One at a time, candidates from 11 crystals that contain phosphorus are calculated with PBEsol in VASP 6.6.1, until one shows an effective electron mass of 0.804 mₑ within 0.030 mₑ.

The table below lists the band gap of every candidate, taken from earlier calculations.

| candidate | band gap (eV) |
|---|---|
| Al6Sb2AsP3 (C2) | 0.88 |
| CdPO3 (R3) | 1.33 |
| AlIn7AsP7 (Pm) | 0.58 |
| InPS4 (I-4) | 2.27 |
| B3P2C6N (P1) | 1.46 |
| Al2GaIn3As4P2 (P1) | 0.66 |
| Y2AlGaP4 (Cm) | 0.80 |
| Al5In3Sb4As2P2 (Cm) | 0.45 |
| Ga3InB2P6 (P-4m2) | 0.32 |
| Al2Ga5As4P3 (R3m) | 1.01 |
| AlP (wurtzite) | 1.82 |

Among crystals that contain phosphorus, a larger band gap has mostly gone with a larger effective electron mass in earlier results, and the search uses this as a guide.

Starting with Al5In3Sb4As2P2, the effective electron mass comes out at 0.119 mₑ. Too low, so B3P2C6N is tried next, with a larger band gap of 1.46 eV. Its result is 0.794 mₑ. That matches the target of 0.804 mₑ, and the search stops with this crystal.